## Thickness of a film with (10-10) faces needed for a chosen band gap in CdSe (wurtzite)

We look for the thickness of a film with (10-10) faces at which CdSe (wurtzite) has a band gap of 1.305 eV, within 0.030 eV. The runs use PBE in GPAW 26.7.0. Calculations exist for 3.8, 7.6, 11.4 and 15.2 Å and for no other settings.

Starting at 15.2 Å yields 0.997 eV. The first run used an end setting and gave a value that was too low. Only settings on one side remain. The next is 11.4 Å, which gives 1.127 eV. That is closer, but not there yet. Going further, to 7.6 Å, gives 1.318 eV. That matches 1.305 eV within the tolerance, and the search is done.

The following table gives every run in sequence.

| thickness (Å) | band gap (eV) |
|---|---|
| 15.2 | 0.997 |
| 11.4 | 1.127 |
| 7.6 | 1.318 |